The biaxial strain in the (001) plane required for a chosen birefringence in TiO2 (Fd-3m)

At which biaxial strain in the (001) plane does the birefringence of TiO2 (Fd-3m) come to -0.019, to within 0.003? We answer this question with PBE calculations in Quantum ESPRESSO 7.5. The geometries were not optimized anew: they had been relaxed beforehand with LDA. The search is restricted to the settings at which runs can be performed, namely 0, +0.75, +1.5 and +2.25 %.

The calculation at 0 %, our starting point, gives 0.000. The first run was made at the extreme setting, and the value obtained is too high. Only settings on one side remain, so +0.75 % is taken next. It gives -0.020. This agrees with the target within the tolerance, and the search concludes. Interpolated between the runs, the setting for exactly -0.019 is about +0.712 %.